### Selection from crystals of space group R3 by band gap

This search targets a band gap of 2.243 eV, within 0.100 eV, among 11 crystals of space group R3. Each candidate is calculated separately with PBE in FLEUR. Before the calculations, each crystal structure was relaxed with PBEsol.

The following table gives the known mean atomic mass of every candidate.

| candidate | mean atomic mass (u) |
|---|---|
| Co4SiGe3 | 60 |
| TaWMoP3 | 92 |
| HfCdCuSnO6 | 57 |
| PtIr3Sn4 | 156 |
| Al3BiO6 | 39 |
| ZrTiCd2O6 | 46 |
| Sc3AlO6 | 26 |
| Fe3RuPb4 | 137 |
| LuAl2InO6 | 44 |
| Ru4SiGe3 | 81 |
| Zn2SiSnO6 | 37 |

Prior data on crystals of space group R3 link a higher mean atomic mass with a smaller band gap in most cases. This relation directs the search.

We start with LuAl2InO6, which gives 3.045 eV. To lower the result, the search moves to a higher mean atomic mass with HfCdCuSnO6 (57 u), which gives 0.000 eV. The last two results, joined by a straight line, point to a mean atomic mass of roughly 47 u. ZrTiCd2O6, with 46 u, is nearest among those left and returns 2.301 eV. This is the crystal sought, and the search ends after three runs.